### Candidate search for a specified mean nearest-neighbour distance among crystals that contain sodium

This search looked for a crystal among 10 crystals that contain sodium whose mean nearest-neighbour distance was 1.65 Å to within 0.03 Å. Each candidate was calculated separately with SevenNet-l3i5 in SevenNet 0.13.0.

The candidates and their known mean atomic mass were as follows.

| candidate | mean atomic mass (u) |
|---|---|
| Na2TaNbO6 (Fm-3m) | 42 |
| NaScZr2O6 (I-42m) | 35 |
| NaLaSn2O6 (Amm2) | 50 |
| NaZnCO3F (P-6m2) | 24 |
| Na2CuO2 (Immm) | 28 |
| NaLi2Rh3O6 (C2/m) | 37 |
| Na2LaYO4 (C2/m) | 42 |
| NaLiSe2 (P3m1) | 47 |
| NaS (zinc blende) | 28 |
| NaGe (Fd-3m) | 48 |

The choice was guided by earlier results for crystals that contain sodium: in most of them, a higher mean atomic mass came with a larger mean nearest-neighbour distance.

1. For the first candidate, NaScZr2O6, the calculated mean nearest-neighbour distance was 2.17 Å.
2. To bring the value down toward the target, NaZnCO3F was taken next for its lower mean atomic mass of 24 u. The result was 1.66 Å.

This crystal was accepted as the one sought, which ended the search.